# Which thickness of a film with (110) faces gives AlP (zinc blende) the wanted electron affinity

The task for AlP (zinc blende) is to find the thickness of a film with (110) faces that brings its electron affinity to 5.134 eV, within 0.030 eV, using PBE calculations in VASP. We can run at 5.8, 9.7, 13.6 and 17.5 Å, with nothing in between.

A first run is made at 17.5 Å and gives 4.519 eV. With the starting run at the edge of the range and its value too low, all remaining candidates lie on one side. Result for 13.6 Å: 4.618 eV. That step went the right way but not far enough, so the next run goes further, to 9.7 Å. It gives 4.665 eV. Still short of the target, though the direction was right. Next is 5.8 Å, with 5.142 eV. That is within tolerance, so the search stops here.